**Step by step: setting the effective hole mass of Si3GeO8 (Cmmm) with the biaxial strain in the (001) plane**

Here we search for the biaxial strain in the (001) plane that gives Si3GeO8 (Cmmm) an effective hole mass of 1.424 mₑ, to within 0.005 mₑ. The calculations are done with PBE, using CP2K. The crystal structures used here were relaxed beforehand with a different method, PBEsol. Only the following settings are open to us for calculations: 0, +0.8, +1.6 and +2.4 %. Any answer must come from one of these.

To start, we run the calculation at 0 %. It gives 1.317 mₑ. A value that is too low at an extreme setting narrows the search a good deal: only the settings on one side are left. Following this, we move on to +0.8 %. The calculation gives 1.349 mₑ. A straight line through the last two runs reaches the target at about +2.67 %. The nearest setting available is +2.4 %, and it gives 1.423 mₑ. We have reached 1.424 mₑ within the tolerance, and the search ends here.